At which biaxial strain in the (001) plane does SrTiO3 (cubic perovskite) reach a density of 4.762 g/cm³, within 0.010 g/cm³? We answer this with PET-OMat-S calculations in UPET. Runs can only be done at 0, +1, +2 and +3 %.

We start at 0 % and obtain 4.971 g/cm³.

Next comes +2 %, chosen because stretching a crystal usually lowers its density and the value so far is too high. This run gives 4.835 g/cm³.

Next, a linear estimate: about +3.1 %. The nearest available setting is +3 %, and it gives 4.768 g/cm³.

The target of 4.762 g/cm³ is thus met within the tolerance after three runs.